# Exercise: choosing among crystals of space group P4/mmm by density of states near the Fermi level

Find, among 10 crystals of space group P4/mmm, one with a density of states near the Fermi level of 0.28 states/eV per atom within 0.02 states/eV per atom. Each candidate is calculated in turn with PBE+rVV10L in VASP. A separate method, PBEsol, was used to relax the structures first. The table below lists the mean atomic mass of each candidate, known in advance.

| candidate | mean atomic mass (u) |
|---|---|
| La2ScTiO6 | 46.7 |
| ZrTi2PbO6 | 49.0 |
| Sr2ZrRuO6 | 46.4 |
| Mn3Zn4Fe | 60.3 |
| La2ScRuO6 | 52.0 |
| TiIn | 81.3 |
| Ti2NbPbO6 | 49.2 |
| NbRu | 97.0 |
| CoNiSi4 | 38.3 |
| HfTi2PbO6 | 57.7 |

Guide: in earlier results for crystals of space group P4/mmm, the density of states near the Fermi level is mostly higher where the mean atomic mass is higher.

The search begins with TiIn, giving 0.79 states/eV per atom.

To bring the value down, we choose a lower mean atomic mass. ZrTi2PbO6 has 49.0 u and gives 0.49 states/eV per atom.

This is too high, so a crystal with a lower mean atomic mass comes next: CoNiSi4, with a mean atomic mass of 38.3 u. It gives 0.19 states/eV per atom.

A linear estimate places the target at about 41.5 u in mean atomic mass. Of the remaining crystals, Sr2ZrRuO6 (46.4 u) is nearest. Result: 0.28 states/eV per atom.

This is the crystal sought, found after four runs.